We search 10 crystals that contain niobium for an effective electron mass of 0.87 mₑ, within 0.03 mₑ. Candidates are calculated one by one with r2SCAN+D3(BJ)-ATM in the unnamed plane-wave code.

We already know the minimum direct gaps from earlier calculations. They are:

```
candidate	structure	minimum direct gap (eV)
TaNbAl2O8	Cm	4.374
LiNbS3	R3c	1.223
RbKNb2O6	R3m	2.836
KLiNb2O6	R3m	3.006
NbGaO4	P2/c	3.734
Sr2ScNbO6	Fm-3m	3.286
Na3LiNb4O12	C2	4.350
NbReMoS6	Cm	1.128
Li2TaNbO6	R-3	3.468
KNaNb2O6	R3m	2.733
```

Earlier results for crystals that contain niobium link the two properties: a larger minimum direct gap usually means a larger effective electron mass. We use this to choose.

KNaNb2O6 is tried first. Its effective electron mass is 0.74 mₑ. This lies below the target. We move to a larger minimum direct gap and pick KLiNb2O6 (3.006 eV). It gives 0.86 mₑ. This is the crystal we looked for.